# An effective electron mass to order: picking from crystals that contain selenium

Which of 12 crystals that contain selenium has an effective electron mass of 0.20 mₑ, within 0.01 mₑ? To find out, the effective electron mass is calculated with LDA in GPAW 26.7.0 with local orbitals, one candidate at a time. The atomic positions and cell shapes were taken from PBE+D3(BJ) relaxations done beforehand.

The following table lists the minimum direct gap of the candidates, known from earlier calculations.

```
candidate  structure  minimum direct gap (eV)
Ga4Te2SeS         Cm                    0.429
As2Se3          C2/m                    0.587
W4Te3Se5        P3m1                    0.965
Al3Ga5Se8       P3m1                    1.004
Sn3Se4S2          Cm                    0.766
W3MoSe2S6         Cm                    1.444
BiAsTeSe2        R3m                    0.375
Al4Te2SeS         Cm                    1.089
WMoSe2S2       P-6m2                    1.165
Sn3SeS5         P3m1                    0.995
Al4Se3S         P3m1                    1.996
WSeS           P-3m1                    1.707
```

Within crystals that contain selenium, earlier results link a larger minimum direct gap to a larger effective electron mass in most cases. That link steers the choice. The search starts with WSeS, whose effective electron mass turns out to be 0.48 mₑ. The value is above the target, so the next choice is Sn3Se4S2, with a smaller minimum direct gap of 0.766 eV, and it gives 0.28 mₑ. A straight line through the last two results puts the target at a minimum direct gap of about 0.390 eV. Of the crystals left, BiAsTeSe2 comes nearest, at 0.375 eV, and gives 0.12 mₑ. A linear estimate from the last two results points to a minimum direct gap near 0.571 eV. The closest remaining candidate is As2Se3, with 0.587 eV, and its result is 0.20 mₑ. This crystal meets the target, and the search stops here.